Among 11 crystals that contain tantalum, we search for one with a product of resistivity and mean free path of 4.97 ×10⁻¹⁶ Ω m² within 0.70 ×10⁻¹⁶ Ω m², calculating each candidate separately with PBEsol in the unnamed code. The Fermi velocity of each candidate is known from earlier calculations and is listed in the table below.

| candidate | structure | mean Fermi velocity (×10⁵ m/s) |
|---|---|---|
| TaVRuW | F-43m | 3.037 |
| TaAlNiCu | P4mm | 4.528 |
| Ta3Nb | P4/mmm | 5.197 |
| TaMoAsC | P3m1 | 3.119 |
| TaMoCN | R3m | 5.664 |
| TaWMo2 | P2/m | 7.593 |
| TaNb2 | I4/mmm | 4.935 |
| TaW3 | Cu3Au type | 3.550 |
| Ta2SiC | Pmm2 | 3.291 |
| Ta3In | P4/mmm | 3.684 |
| TaNbCN | R3m | 7.751 |

To guide the choice, we use a trend from earlier results for crystals that contain tantalum: those with a higher Fermi velocity mostly have a smaller product of resistivity and mean free path. The first candidate is Ta3Nb, whose product of resistivity and mean free path comes out as 4.21 ×10⁻¹⁶ Ω m². Too low, then. Next is TaNb2, whose Fermi velocity of 4.935 ×10⁵ m/s is lower, and it yields 4.51 ×10⁻¹⁶ Ω m². Since this crystal meets the target, the search is complete after two runs.